### Finding the pressure that gives BP (zinc blende) a chosen shortest interatomic distance

The task: find the pressure at which BP (zinc blende) has a shortest interatomic distance of 1.871 Å, give or take 0.005 Å. Calculations with PBEsol, run in the unnamed plane-wave code, will answer it. Before you choose, check which settings are available. The calculations exist only for -1, 0, 0.9, 2.1, 4.5, 9, 15, 22.5 and 30 GPa.

At 0 GPa, the first run comes out at 1.957 Å. So far the value is too high. Since pressure usually brings the atoms closer together, the next setting should lie on the side this points to, so we try 4.5 GPa. It gives 1.941 Å. From the last two runs, a linear estimate puts the target at roughly 24.19 GPa. We take 22.5 GPa, the nearest available setting, and obtain 1.888 Å. A straight line through the last two runs reaches the target at about 28.27 GPa. The nearest available setting is 30 GPa, which gives 1.870 Å. Since this lies within the tolerance, no further runs are needed.